AlGa2In3As6 (P3m1): determination of the share of As replaced by N that yields a target density

It is to be determined at which share of As replaced by N the density of AlGa2In3As6 (P3m1) reaches 6.06 g/cm³, within 0.05 g/cm³. This is answered by calculations with PET-MAD-S 1.6 in UPET. Calculations can be performed only at 0, 25, 50, 83.3 and 100 %.

A first calculation at 50 % yields 5.69 g/cm³.

This value is below the target. Since the direction of the required change cannot be inferred from a single run, a second run is made at 100 %, which gives 6.20 g/cm³.

From a linear estimate based on the last two results, the target is expected near 86 %. The closest setting that can be used is 83.3 %, where 6.06 g/cm³ is obtained.

With this result inside the tolerance, the search is complete after three runs.